We wish to know the pressure at which the mean nearest-neighbour distance of TiWGe (P-62m) comes to 2.6010 Å, give or take 0.0020 Å. Calculations with PBE, carried out in VASP, will settle the question. The settings at which a run can be made are 0, 3, 6 and 12 GPa, and none besides.

At 3 GPa the calculation gives 2.5970 Å.

As the current value is too low and pressure usually brings the atoms closer together, the search moves to 0 GPa. This gives 2.6064 Å. The target of 2.6010 Å lies between the results for 0 GPa and 3 GPa, which are neighbouring settings, but neither result is within the tolerance. The closer of the two is 3 GPa, with 2.5970 Å. A straight line between the two results reaches the target at about 1.7 GPa.